Runs with PBEsol in VASP determine at which biaxial strain in the (001) plane the strain normal to the plane of SiGe4Sn3 (P-43m) equals 2.2 %, within 0.2 %. The available runs cover -2.4, -1.2, +1.2 and +2.4 % and no other settings.

We start at +2.4 % and obtain -2.2 %. The current result is too low, and a crystal that is stretched in a plane usually gets thinner across it. The next run therefore uses +1.2 % and yields -1.1 %.

A straight line through the last two runs reaches the target at about -2.4 %. The nearest available setting is -2.4 %, which gives 2.1 %. That is within the tolerance, which ends the search after three runs.